# A crystal with a chosen maximum zone-centre phonon frequency without LO shift among crystals of four elements

The question is which of 10 crystals of four elements reaches a maximum zone-centre phonon frequency without LO shift of 253.50 cm⁻¹, within 20.00 cm⁻¹. Each candidate is calculated in turn, with SevenNet-0 in SevenNet.

The bulk modulus of every candidate is known from earlier calculations:

```
candidate	bulk modulus (GPa)
CrW2MoN4 (P-3m1)	384.9
Al5Ni3CuRh (P4mm)	157.4
Al3GaSb2As2 (P3m1)	52.1
Cu5HgSbO6 (P-31c)	125.6
Cd6TeSeS4 (P3m1)	45.7
Zr2SnPbO6 (R3m)	102.2
LaLuPCl (R3m)	58.7
CaZrO2F2 (R3m)	124.1
TaNbVN3 (P-6)	256.6
NbSi2BiO8 (I-4m2)	183.4
```

Earlier data on crystals of four elements: bulk modulus and maximum zone-centre phonon frequency without LO shift mostly rise together. So a higher bulk modulus points to a higher maximum zone-centre phonon frequency without LO shift. This guides the selection.

The first candidate, Al3GaSb2As2, gives 315.82 cm⁻¹. The result is too high. Next is a crystal with a lower bulk modulus: Cd6TeSeS4, with 45.7 GPa. It gives 264.55 cm⁻¹. It meets the target of 253.50 cm⁻¹ within the tolerance. The search stops after two runs.